Calculations with BLYP in SIESTA are used to determine the biaxial strain in the (001) plane at which SrCaTi2O6 (I-42m) attains a band gap of 2.42 eV, to within 0.01 eV. The crystal structures used here had been relaxed beforehand with r2SCAN. Only the settings -3.6, -2.4, -1.2 and 0 % are open to calculation, which means that the value in question has to be located within this fixed set.

The first run, at 0 %, gives 2.23 eV.

The search began at an end of the available settings, where the result proved too low. With every remaining option on the opposite side, the natural next step was −2.4 %, and it produced 2.37 eV.

Drawing a straight line through the last two points, one expects the target near −3.3 %. The run at −3.6 %, the nearest setting to this, yields 2.42 eV.

The value is within the tolerance, so the search stops at this point.